The aim is to find the biaxial strain in the (0001) plane at which GaInN2 (P3m1) has a phonon-limited electron mobility at 300 K in the strained plane of 1701.76 cm²/(V s), within 10.00 cm²/(V s). Method: PBEsol in Quantum ESPRESSO. For the mobility, the bands were fitted to HSE06 in VASP, and the electron–phonon couplings come from a GGA in Quantum ESPRESSO. The available settings are -1.2, 0, +1.2 and +2.4 %, and no others can be run.

A run at 0 % yields 1605.79 cm²/(V s). That is too low, and one run does not show which way to go. A second run at -1.2 % gives 1491.15 cm²/(V s). A straight line through the two latest runs points to about +1.0 %. The run at +1.2 %, closest to it, gives 1695.62 cm²/(V s). That result is close enough to 1701.76 cm²/(V s). The search stops after three runs.